At which pressure does the mean nearest-neighbour distance of GeSe (rock salt) reach 2.801 Å, within 0.001 Å? We answer this with r2SCAN calculations in VASP. The available settings are 0, 0.5, 1 and 2 GPa, and no others can be used for a run.

We start at 2 GPa and obtain 2.780 Å. So far the result is too low. We know that pressure usually brings the atoms closer together, and this tells us which side to move to. The next setting is 1 GPa, and it gives 2.794 Å. From the last two runs, a straight line suggests 0.50 GPa. We take the nearest available setting, 0.5 GPa, and obtain 2.801 Å. This is close enough to 2.801 Å, so the search is complete after three runs.